Goal: find the biaxial strain in the (010) plane that gives TaNbP2 (Imm2) a density of 8.66 g/cm³, to within 0.03 g/cm³. Method: r2SCAN in VASP. Only -2.4, -1.2, 0, +1.2 and +2.4 % can be used as settings.

The first run is at 0 %. It gives 8.80 g/cm³. So far the value is too high. Physics helps here: stretching a crystal usually lowers its density. The next run therefore uses +2.4 % and gives 8.55 g/cm³. From the last two runs, a linear estimate gives about +1.3 %. The closest setting we can use is +1.2 %. This gives 8.67 g/cm³. The target of 8.66 g/cm³ is met at +1.2 %, with 8.67 g/cm³.

The table lists all runs described above, in the order they were made.

```
strain (%)  density (g/cm³)
0                      8.80
2.4                    8.55
1.2                    8.67
```